The strain along [100] under uniaxial stress at which SiGeO4 (Cmmm) reaches a given minimum optical phonon frequency

This part of the data set asks at which strain along [100] under uniaxial stress the minimum optical phonon frequency of SiGeO4 (Cmmm) reaches 178.2 cm⁻¹, within 0.6 cm⁻¹. The answer comes from calculations with PBEsol in VASP. The settings covered by the runs are -2, -1, 0, +1 and +2 %. No other settings can be checked with this data.

The search starts at 0 %, where the result is 181.5 cm⁻¹.

Since the value is too high and the direction is not yet known, a second run is made at −1 %. The result is 178.3 cm⁻¹.

This is within the tolerance, and the search ends after two runs.